The task is to find the share of Zn replaced by Cd at which the formation energy of Zn4TeSe2S (P-42m) reaches -0.5782 eV/atom, within 0.0050 eV/atom. PET-OMAD-S calculations in UPET 0.3.1 provide the answer. We can run calculations only at 0, 25, 50, 75 and 100 %.

The search begins at 0 %, which gives -0.6140 eV/atom.

The first run takes the outermost setting and undershoots the target. With settings available on one side only, 50 % comes next and produces -0.5544 eV/atom.

The linear estimate from the last two runs puts the target near 30 %. We run the closest setting, 25 %, and get -0.5793 eV/atom.

That meets the target of -0.5782 eV/atom within the tolerance, and the search stops.